I searched 14 crystals that contain indium for one with an effective electron mass of 0.457 mₑ, allowing 0.030 mₑ either way. The effective electron mass of each candidate came from a separate PBE calculation in CP2K 2026.2. The structures were not relaxed with the same method. That step had been done with r2SCAN beforehand.

We already have the band gap of each candidate from previous calculations. They are:

| candidate | band gap (eV) |
|---|---|
| Y3In4N7 (C2/m) | 1.17 |
| ScGa2InO6 (R3) | 2.79 |
| ScInN2 (Pmmn) | 1.74 |
| AlGaIn4N6 (Cm) | 0.50 |
| ScAl2InO6 (R3) | 3.49 |
| AlInO3 (P6_3/mmc) | 2.35 |
| LuScIn2O6 (I-42m) | 1.74 |
| YSc2In2N5 (Cmmm) | 0.58 |
| GaIn4P5 (R3m) | 0.47 |
| GaInBN3 (P3m1) | 1.00 |
| ZrIn2PbO6 (R32) | 1.83 |
| YAl4InN6 (Cm) | 2.40 |
| Sc2InBN4 (P3m1) | 1.06 |
| Sc3InN4 (Pmm2) | 1.41 |

The choice is guided by earlier results for crystals that contain indium: in those, a larger band gap mostly came with a larger effective electron mass. Starting with AlGaIn4N6, the calculated effective electron mass is 0.078 mₑ. This is less than the target, which points toward a larger band gap. ZrIn2PbO6, with 1.83 eV, gives 0.848 mₑ. A straight line through the last two results puts the target at a band gap of about 1.15 eV. Of the crystals left, Y3In4N7 comes nearest (1.17 eV), and it gives 0.158 mₑ. Drawing a straight line through the last two points, the target should lie near a band gap of 1.46 eV. The closest remaining candidate is Sc3InN4 at 1.41 eV, which gives 0.790 mₑ. So the search ends here with no hit. It is worth seeing how that conclusion is reached. The results and the guiding rule together say the wanted crystal should have a band gap between 1.17 eV and 1.41 eV, and when I checked the candidates we had not run yet, none of them fell between those values. The closest result was Y3In4N7's, at 0.158 mₑ.